Goal: a strain normal to the plane of 2.01 % (within 0.20 %) for Ba3ZrTi2O9 (P4/mmm), to be reached by adjusting the biaxial strain in the (100) plane. All runs used PBEsol in the unnamed code. Only the settings -3, -1.5, +1.5 and +3 % were available for runs.

First run at +1.5 %: -0.88 %. Result too low. Because a crystal that is stretched in a plane usually gets thinner across it, the search moved to -1.5 %, which returned 0.96 %. The last two results, joined by a straight line, put the target near -3.2 %. The next run was at -3 %, the closest available, and gave 2.01 %. This result was close enough to the target of 2.01 %, within the tolerance, and the search was finished.

Runs, in the order made:

| strain (%) | normal strain (%) |
|---|---|
| 1.5 | -0.88 |
| -1.5 | 0.96 |
| -3 | 2.01 |